## Matching a target static permittivity within a set of crystals that contain gallium

This page tracks a search through 11 crystals that contain gallium for a static permittivity of 12.6 within 0.2, with each candidate calculated separately in the unnamed plane-wave code at the r2SCAN level. From previous calculations we already know the minimum direct gap of each candidate. These values are listed here.

```
candidate   structure  minimum direct gap (eV)
GaAl3N4            Pm                      4.1
Al2Ga2AsP3         Cm                      2.0
ScAlGa2N4       P-42m                      3.4
Al2GaN3        P6_3mc                      3.8
Al3Ga2InN6       P31m                      2.6
Zn2GaCuS4       I-42m                      1.7
AlGaBN3          P3m1                      3.8
GaInO3       P6_3/mmc                      2.5
NaGaSnS4          I-4                      2.9
Sc3GaIn2N6         R3                      2.0
Ga3As2P         I-4m2                      1.4
```

The choice is guided by a pattern seen in earlier results for crystals that contain gallium: a larger minimum direct gap mostly comes with a lower static permittivity. A first calculation for Al2GaN3 gives a static permittivity of 8.7. Because the result is too low, we choose Al2Ga2AsP3 next, whose minimum direct gap of 2.0 eV is smaller. Its value is 10.8. Below target. The next choice is Ga3As2P, with a smaller minimum direct gap of 1.4 eV. Its result is 12.7. That matches the target of 12.6 closely enough, and this crystal is the one the search was after.